Matching a prescribed band gap within a set of crystals of space group P-4m2

We seek, among 14 crystals of space group P-4m2, a crystal whose band gap equals 1.272 eV to within 0.100 eV. Each candidate is computed in turn with G0W0@PBE in VASP. Crystal structures were relaxed beforehand with PBE.

For every candidate, mean atomic mass is known in advance:

```
candidate   mean atomic mass (u)
Be2SeS                     32.26
HfSn3O8                    55.22
Ba2Hf2N3F3                 73.07
AlGa3P4                    45.01
HfPbO4                     74.95
Zn2TeSe                    84.33
Cd2SeS                     83.96
AlGaIn2P4                  56.28
Ga2PN                      46.11
LaNbO4                     49.30
Hf2Ni2SiGe                 95.85
HfTiO4                     48.39
Zr3HfO8                    48.35
Zr2HfSnO8                  50.64
```

For crystals of space group P-4m2, earlier results show that a higher mean atomic mass mostly goes with a smaller band gap. This trend guides the choice of the next candidate. Starting with HfTiO4 yields 3.896 eV. A higher mean atomic mass is needed, and Cd2SeS (83.96 u) is calculated next, returning 1.289 eV. At 1.289 eV, the value for Cd2SeS satisfies the target.